Which of 11 crystals with the wurtzite structure has an elastic constant C33 of 94.11 GPa, to within 5.00 GPa? To answer this, the elastic constant C33 is calculated with PBE+D3(BJ) in CP2K 2026.2 for one candidate at a time. The table below lists the volume per atom of each candidate, taken from earlier calculations.

| candidate | volume per atom (Å³) |
|---|---|
| ZnS | 19.563 |
| ZnO | 12.162 |
| AlAs | 22.763 |
| AlP | 20.204 |
| InN | 15.946 |
| CdS | 25.602 |
| CdSe | 29.029 |
| AlN | 10.382 |
| ZnTe | 28.535 |
| ZnSe | 22.871 |
| InP | 25.789 |

In earlier results for crystals with the wurtzite structure, the volume per atom and the elastic constant C33 mostly move in opposite directions, those with a larger volume per atom having a lower elastic constant C33. This serves as a guide to the choice.

The first calculation, for ZnS, gives an elastic constant C33 of 147.08 GPa.

Since the value exceeds the target, the next candidate should have a larger volume per atom. The choice falls on ZnSe (22.871 Å³), which gives 122.89 GPa.

On a linear estimate, the target should be met at a volume per atom near 26.807 Å³. InP, with a volume per atom of 25.789 Å³, is the nearest of the remaining crystals and gives 127.29 GPa.

The outcome for InP runs against the guiding tendency and takes the value further from the target. The volume per atom is therefore an imperfect guide, and the search goes on. Since the value exceeds the target, the next candidate should have a larger volume per atom. The choice falls on ZnTe (28.535 Å³), which gives 94.84 GPa.

This identifies the crystal sought, and the search concludes after four runs.